Which of 12 crystals that contain arsenic has a density of 6.7 g/cm³, within 0.1 g/cm³? The density is calculated with HSE06 in the unnamed code, one candidate at a time. Already available for every candidate is its mean atomic mass:

```json
[
  {"candidate": "Be2GeSnAs4 (I-4)", "mean atomic mass (u)": 64},
  {"candidate": "Zn3Al3SbAs2Se3 (Cm)", "mean atomic mass (u)": 65},
  {"candidate": "Al5Ga3Sb4As4 (Cm)", "mean atomic mass (u)": 71},
  {"candidate": "Cu3As (ReO3 type)", "mean atomic mass (u)": 66},
  {"candidate": "CuGeAsSe (R3m)", "mean atomic mass (u)": 73},
  {"candidate": "YScAsTe (Cm)", "mean atomic mass (u)": 84},
  {"candidate": "Sr2ZnAsP (Cmc2_1)", "mean atomic mass (u)": 69},
  {"candidate": "SrMg2As2 (P-3m1)", "mean atomic mass (u)": 57},
  {"candidate": "Y2TaAs3O (Immm)", "mean atomic mass (u)": 86},
  {"candidate": "AlB2SbAs2 (P3m1)", "mean atomic mass (u)": 53},
  {"candidate": "Zn3Al3Sb2AsSe3 (Cm)", "mean atomic mass (u)": 69},
  {"candidate": "Al5InAs6 (C222)", "mean atomic mass (u)": 58}
]
```

In earlier results for crystals that contain arsenic, mean atomic masses and densities mostly rise together: a higher mean atomic mass, a higher density. The selection follows this trend. The calculation for Zn3Al3SbAs2Se3, the first candidate, yields 4.5 g/cm³. Since that is too low, YScAsTe, with a higher mean atomic mass of 84 u, is next. Result: 5.6 g/cm³. The value falls short of the target, so the next candidate has a higher mean atomic mass. Y2TaAs3O, at 86 u, gives 6.7 g/cm³. It meets the target 6.7 g/cm³, and the search ends with this crystal.